The goal is a density of 5.75 g/cm³ for Hf2TiVO8 (Cm), give or take 0.01 g/cm³. The question is what biaxial strain in the (001) plane gets there. We use MACE-MPA-0+D3(BJ) calculations in MACE to find out. Runs were possible at a fixed set of settings only. These were 0, +1.2, +2.4 and +3.6 %.

The search begins at +1.2 %, with a result of 5.95 g/cm³.

The search tries +2.4 % next and gets 5.85 g/cm³. The reason for this choice is simple. The value was too high, and stretching a crystal usually lowers its density.

Draw a straight line through the last two points. It reaches the target near +3.6 %. At +3.6 %, the nearest option, the result is 5.75 g/cm³.

The value is within the tolerance. No further runs are needed.